The question is at which biaxial strain in the (0001) plane the minimum direct gap of ZrCdAu6Se6 (R3) reaches 0.74 eV, within 0.01 eV. I answered it with PBEsol calculations in VASP 6.6.1. At the moment the only settings I can compute are -0.75, 0, +0.75 and +1.5 %.

The first run, at -0.75 %, gives 0.55 eV. Since the first run already used a setting at the end of the range, there was nowhere to go but back. Its value had been too low. I moved to 0 %. That run gives 0.63 eV. The linear estimate from the last two runs is about +1.03 %. I used +0.75 %, the closest setting, and got 0.70 eV. A linear estimate through the last two runs points to about +1.18 %. +1.5 % is the nearest setting available, and it gives 0.74 eV. This one is within the tolerance. The search is finished.